Question: which biaxial strain in the (0001) plane brings the mean nearest-neighbour distance of Cu3SeS2 (P-6m2) to 2.2556 Å, within 0.0030 Å? Method: SevenNet-l3i5 in SevenNet. The choice of setting is limited to -4.5, -3, -1.5 and 0 %.

The search starts at 0 %. The result there is 2.2650 Å. So far the result is too high. Since stretching a crystal usually moves its atoms apart, the search moves to -3 %. The value there is 2.2308 Å.

A straight line through the last two runs reaches the target at about -0.8 %. The nearest available setting is -1.5 %. It gives 2.2481 Å. The target of 2.2556 Å is bracketed by -1.5 % and 0 %. These are adjacent settings. Neither result lies within the tolerance. -1.5 % gives the closest value, 2.2481 Å. On a straight line between the two, the target is reached at about -0.8 %.